**Biaxial strain in the (001) plane needed for a chosen volume per atom in WSi2 (I4/mmm)**

We looked for the biaxial strain in the (001) plane at which the volume per atom of WSi2 (I4/mmm) comes to 13.796 Å³, allowing a tolerance of 0.010 Å³. Each run used SevenNet-0 in SevenNet 0.13.0. Calculations are available only at the following settings: -0.5, 0, +0.5 and +1 %.

The search begins at -0.5 %, which gives 13.628 Å³. The value so far is too low. Since stretching a crystal usually gives it more volume, the next setting to try is +0.5 %, which gives 13.790 Å³. That meets the target within the tolerance, which ends the search after two runs.